**Finding the biaxial strain in the (100) plane at which MoB (Cmcm) reaches a set mean nearest-neighbour distance**

Aim: find the biaxial strain in the (100) plane at which the mean nearest-neighbour distance of MoB (Cmcm) reaches 2.0873 Å, within 0.0030 Å. Calculations with HSEsol in the unnamed code answer this. Runs are possible only at 0, +1.2, +2.4 and +3.6 %.

At +1.2 %, the first run gives 2.0796 Å. The value so far is too low. Since stretching a crystal usually moves its atoms apart, the next setting is +2.4 %. It gives 2.0929 Å. The search ends without a match. The target 2.0873 Å lies between the results for +1.2 % and +2.4 %. These are neighbouring settings. Both results miss the tolerance. Setting +2.4 % comes closest, at 2.0929 Å. Linear interpolation gives about +1.9 %.